Selecting from crystals of space group P-43m by bulk modulus

Which of 11 crystals of space group P-43m has a bulk modulus of 74.2 GPa, to within 4.0 GPa? To answer this, the bulk modulus is calculated for one candidate at a time, with PET-OMat-S in UPET 0.3.1.

For each candidate, the mean nearest-neighbour distance is already known from previous calculations. These values are collected below.

| candidate | mean nearest-neighbour distance (Å) |
|---|---|
| Al3BAs4 | 2.2837 |
| Mg3ZnO4 | 1.9953 |
| Si4GeC3 | 2.0048 |
| GaIn3Bi4 | 2.8814 |
| Ga4Sb3As | 2.5964 |
| GaIn3N4 | 2.0671 |
| GaIn3Sb4 | 2.7807 |
| Al4SbAs3 | 2.5233 |
| GaIn3P4 | 2.4766 |
| GaIn3As4 | 2.5827 |
| MgMn3Te4 | 2.7693 |

Among crystals of space group P-43m, a larger mean nearest-neighbour distance has mostly gone together with a lower bulk modulus in earlier results, and this is used to choose among the candidates.

The first candidate is GaIn3Bi4, whose bulk modulus comes out as 31.1 GPa. Since the value falls short of the target, the next candidate should have a smaller mean nearest-neighbour distance. This is Al4SbAs3, at 2.5233 Å, which yields 61.8 GPa. Assuming a straight line through the last two results gives an estimated mean nearest-neighbour distance of 2.3787 Å. Of the candidates still open, Al3BAs4, with 2.2837 Å, is closest. It gives 76.2 GPa. The result fits the target, so this is the crystal in question. In all, three runs were made.